We look for a crystal with a band gap of 1.182 eV, allowing 0.200 eV, among 9 crystals that contain scandium. One candidate at a time is calculated with r2SCAN in VASP 6.6.1. The crystal structures were relaxed beforehand with PBEsol, a different method from the one used for the values here. Each candidate's mean atomic mass is known from the start and appears in the following table.

```
candidate           mean atomic mass (u)
YScAl2O6 (P-3m1)                   28.38
ScP (rock salt)                    37.97
Y6ScInN8 (C2/m)                    50.33
Sc6AlGaC2 (P4/mmm)                 39.05
Ca2ScReO6 (Fm-3m)                  40.73
ScTaInC (P-6m2)                    88.18
ScTaPb2O6 (Amm2)                   73.63
YSc2Al3N6 (P2/m)                   28.65
ScAlO3 (R32)                       23.99
```

For crystals that contain scandium, previous results suggest a simple guide: where the mean atomic mass is higher, the band gap is mostly smaller. The candidates are picked with this in mind.

1. The first candidate is Ca2ScReO6, with a band gap of 0.000 eV.
2. That is too low, so the next candidate has a lower mean atomic mass: YSc2Al3N6, with 28.65 u. It gives 1.183 eV.

This crystal is the one that was looked for, so the search ends here.